At which strain along [111] under uniaxial stress does the transverse strain of GeSn (zinc blende) come to -0.096 %? The answer is found by calculations with PBE in CP2K. A deviation of up to 0.020 % is accepted. Calculations are restricted to the settings -1, -0.5, +0.5 and +1 %.

Run one uses +1 %. It yields -0.193 %. The value so far is too low. Since a crystal that is stretched in one direction usually shrinks across it, the next setting is taken from the side this points to. That setting is -0.5 %. It gives 0.105 %. The linear estimate through the two latest points is +0.51 %. Rounded to an available setting, this is +0.5 %. The calculation there gives -0.101 %. The result -0.101 % at +0.5 % meets the target. In total, three runs were made.